For SrCaRu2O6 (I-42m), we look for the strain along [100] under uniaxial stress that gives a density of 5.882 g/cm³ within 0.007 g/cm³. Each run is a calculation with SevenNet-l3i5 in SevenNet. Runs are available at -3, -1.5, 0, +1.5 and +3 % and at no other settings.

The first run, at 0 %, gives 5.805 g/cm³. Because the current value is too low and stretching a crystal usually lowers its density, the setting is moved accordingly. The run at -1.5 % gives 5.840 g/cm³. The last two runs suggest, by a linear estimate, a setting of about -3.3 %. The closest one available is -3 %, and it yields 5.878 g/cm³. This agrees with the target of 5.882 g/cm³ within the tolerance, which concludes the search after three runs.